The aim was to find which of 12 crystals that contain potassium had a band gap of 6.1 eV, within 0.2 eV. The band gap was calculated for one candidate at a time with HSE06@PBE in GPAW. All structures were taken from prior relaxations with PBE. The table below gives the known mean atomic mass of every candidate.

| candidate | mean atomic mass (u) |
|---|---|
| K2TaNbO6 (R-3m) | 44.80 |
| KIO3 (R3m) | 42.80 |
| KTaO3 (cubic perovskite) | 53.61 |
| KNa2AuO2 (Imm2) | 52.34 |
| KBiP2Se6 (P2_1) | 78.39 |
| K2HgSiSe4 (I-4) | 77.84 |
| K4LiAlF8 (C2/m) | 24.45 |
| KNaTaNbO6 (R3) | 43.19 |
| KNaTe (Pnma) | 63.23 |
| KCl (CsCl type) | 37.27 |
| Cs3KBr4 (Im-3m) | 94.68 |
| KLiTe2H2 (Pm) | 50.54 |

The search drew on earlier results for crystals that contain potassium, in which a higher mean atomic mass mostly coincided with a smaller band gap.

First, Cs3KBr4 was calculated. Its band gap came out as 5.0 eV. The result lay below the target. The next candidate, KBiP2Se6, had a lower mean atomic mass (78.39 u) and gave 2.6 eV. KBiP2Se6 did not follow the rule of thumb: its result moved away from the target. Factors besides the mean atomic mass played a part, and further candidates were calculated. Since the value fell short of the target, KCl was chosen for its lower mean atomic mass of 37.27 u. Its result was 6.1 eV. Target met by KCl: 6.1 eV, after three runs.